## Finding the strain along [100] under uniaxial stress that gives V2MoO8 (Cmm2) the wanted effective electron mass

The goal is an effective electron mass of 0.876 mₑ for V2MoO8 (Cmm2), within 0.009 mₑ. We change the strain along [100] under uniaxial stress and calculate the effective electron mass with PBEsol+U, using VASP 6.6.1. We did not relax the structures with the same method. The relaxation was done before, with r2SCAN. Only the settings -1.5, -0.75, 0, +0.75 and +1.5 % can be used for the runs.

Run 1 is at 0 %. We get 0.951 mₑ.

The result is above the target. To find the direction, we run at +1.5 %. This gives 0.873 mₑ.

This lies within the tolerance. The search took two runs.